Target: a formation energy of 0.013 eV/atom ± 0.007 eV/atom for SiGe (Pm). Setting varied: share of Ge replaced by Sn. Method: PET-OMAD-S, run in UPET. Only the settings 0, 25, 50, 75 and 100 % are available for runs.

The search starts at 25 %, which gives 0.060 eV/atom. Since the value is too high and the direction is not yet known, the next run is at 75 %. It gives 0.111 eV/atom.

That step went the wrong way. At 0 %, on the other side, the result is 0.012 eV/atom. The target 0.013 eV/atom is met within the tolerance, and the search ends. By interpolation, the setting for exactly 0.013 eV/atom is about 0.5 %.